My question here is simple: what biaxial strain in the (100) plane brings the mean nearest-neighbour distance of ZrTiO4 (Cmmm) to 1.9774 Å, give or take 0.0008 Å? To find out, I ran LDA calculations in SIESTA. I could only run the calculations at -1.6, -0.8, 0, +0.8 and +1.6 %, so the answer has to come from those settings.

The first calculation, at +0.8 %, comes out at 1.9735 Å. So far the value was too low. It is well established that stretching a crystal usually moves its atoms apart, so the next setting to try was +1.6 %, and it gave 1.9776 Å. At +1.6 %, the result of 1.9776 Å is close enough to 1.9774 Å. It took two runs.